Problem: find one of 11 crystals that contain phosphorus with a Debye temperature of 341.9 K, allowing 8.0 K. Calculations use PET-OMat-S in UPET, one candidate at a time.

The table lists the known mean atomic mass of every candidate.

```json
[
  {"candidate": "YGaInP3", "structure": "C2/m", "mean atomic mass (u)": 61.1},
  {"candidate": "Nb3AsP2", "structure": "Cc", "mean atomic mass (u)": 69.3},
  {"candidate": "Al2Ga2InP5", "structure": "I-4m2", "mean atomic mass (u)": 46.3},
  {"candidate": "Al7Sb2As2P3", "structure": "R3m", "mean atomic mass (u)": 48.2},
  {"candidate": "Al4In2As3P3", "structure": "P3m1", "mean atomic mass (u)": 54.6},
  {"candidate": "Al3GaIn2P6", "structure": "P3m1", "mean atomic mass (u)": 47.2},
  {"candidate": "CuAgP2Se2", "structure": "Pmc2_1", "mean atomic mass (u)": 65.2},
  {"candidate": "AlInP2", "structure": "P3m1", "mean atomic mass (u)": 50.9},
  {"candidate": "Rb3GaP2", "structure": "C2/c", "mean atomic mass (u)": 64.7},
  {"candidate": "Zn2Pb2As3P", "structure": "C2", "mean atomic mass (u)": 100.1},
  {"candidate": "GaIn5As2P4", "structure": "P1", "mean atomic mass (u)": 76.5}
]
```

Earlier results for crystals that contain phosphorus show that those with a higher mean atomic mass mostly have a lower Debye temperature. This guides the choice of the next candidate. The first run concerns AlInP2 and gives 375.6 K. The result exceeds the target. We therefore choose Al4In2As3P3, whose mean atomic mass is higher (54.6 u), and obtain 346.6 K. The result meets the target of 341.9 K, so this is the crystal that was looked for.